# Target ionisation energy within films that contain gallium: candidate search

Sought is the crystal among 11 films that contain gallium with an ionisation energy of 7.21 eV, within 0.04 eV. The ionisation energy is calculated one candidate at a time with PBE in the unnamed code. Earlier calculations give the following values of mean nearest-neighbour distance for the candidates.

| candidate | crystal structure | film | mean nearest-neighbour distance (Å) |
|---|---|---|---|
| ScAlGaN3(010) | C2/c | 4.6 Å | 2.0635 |
| GaIn3As4(11-20) | R3m | 8.6 Å | 2.5888 |
| GaInSbAs(11-20) | R3m | 6.6 Å | 2.6094 |
| Ga2InAs2P(11-20) | P3m1 | 10.3 Å | 2.4675 |
| Al2Ga2SbAs3(11-20) | R3m | 4.1 Å | 2.4518 |
| Ga2SiGeO7(010) | Cm | 12.2 Å | 1.7415 |
| AlGaIn2N4(11-20) | P3m1 | 6.7 Å | 1.9377 |
| Ga5In10As11P4(11-20) | – | 11 Å, P at the surface | 2.5335 |
| Ga2In2SbAsN2(11-20) | – | 7 Å, Sb at the surface | 2.1900 |
| GaAlSb2(11-20) | R3m | 11.0 Å | 2.6769 |
| Ga2AsN(11-20) | R3m | 3.6 Å | 2.0115 |

For films that contain gallium, earlier calculations indicate that the ionisation energy is mostly lower where the mean nearest-neighbour distance is larger. Candidates are selected with this in mind.

An ionisation energy of 4.45 eV is obtained for Ga2In2SbAsN2(11-20), the first candidate. The result is too low. Ga2SiGeO7(010), whose mean nearest-neighbour distance is smaller at 1.7415 Å, follows and gives 7.21 eV. With two runs made in total, this crystal is identified as the one sought.